Which of these 13 crystals that contain gallium has an effective hole mass of 0.31 mₑ? We accept anything within 0.04 mₑ and check candidates one by one with LDA calculations in VASP 6.6.1.

Each candidate's band gap is already known from earlier calculations, and the table collects them:

```json
[
  {"candidate": "AlGa2In2As5 (Cm)", "band gap (eV)": 0.33},
  {"candidate": "AlGaO3 (C2/m)", "band gap (eV)": 3.36},
  {"candidate": "Nb3AlGa2N8 (Pm)", "band gap (eV)": 0.45},
  {"candidate": "ScGaBN3 (P3m1)", "band gap (eV)": 2.44},
  {"candidate": "Al7GaAs8 (Pm)", "band gap (eV)": 1.30},
  {"candidate": "Ga7AsP6 (R3m)", "band gap (eV)": 1.17},
  {"candidate": "AlGa4As5 (I-4)", "band gap (eV)": 0.81},
  {"candidate": "Al3GaSbAs3 (Cm)", "band gap (eV)": 0.84},
  {"candidate": "AlGa4N5 (R3m)", "band gap (eV)": 2.24},
  {"candidate": "Ga4AsP3 (R3m)", "band gap (eV)": 1.20},
  {"candidate": "GaInS3 (Cm)", "band gap (eV)": 0.92},
  {"candidate": "ScGaInN3 (C2/m)", "band gap (eV)": 1.45},
  {"candidate": "Al3Ga2P5 (R3m)", "band gap (eV)": 1.32}
]
```

Earlier results give a useful rule for crystals that contain gallium: where the band gap is larger, the effective hole mass is mostly larger as well. We let this guide the choice. We start with AlGa4N5, and its effective hole mass comes out as 0.47 mₑ. The result exceeds the target. The next choice, ScGaInN3, has a smaller band gap of 1.45 eV and gives 0.46 mₑ. Too high. Al3Ga2P5, whose band gap is 1.32 eV, is smaller in band gap and gives 0.29 mₑ. This is the one, so we stop the search here.